## Which of the crystals of space group Cc has the effective electron mass we want

The task is to find, among 8 crystals of space group Cc, one with an effective electron mass of 0.44 mₑ, give or take 0.01 mₑ. Candidates are calculated one by one with r2SCAN in VASP. The crystal structures had already been relaxed with PBEsol before these calculations were made.

For each candidate, the band gap has already been calculated. Those values are as follows.

| candidate | band gap (eV) |
|---|---|
| Mg2SiGeO6 | 4.1 |
| AlGaInAs3 | 1.1 |
| SiGeP2O | 1.3 |
| Ge2SiN4 | 3.0 |
| GeCN2O | 4.5 |
| Mg2HfSiO6 | 5.4 |
| Mg2SiSnO6 | 2.8 |
| Si3Ge3N8 | 3.9 |

Earlier results for crystals of space group Cc show that those with a larger band gap mostly have a larger effective electron mass as well, which helps to guide the choice.

Beginning with Si3Ge3N8, we obtain an effective electron mass of 0.38 mₑ.

The last result is too low. Going to a larger band gap means GeCN2O, with 4.5 eV, and its result is 0.68 mₑ.

A straight line through the last two points suggests a band gap near 4.0 eV. Of those left, Mg2SiGeO6 (4.1 eV) comes closest, and yields 0.44 mₑ.

At 0.44 mₑ, Mg2SiGeO6 is close enough to 0.44 mₑ, so the search ends after three runs.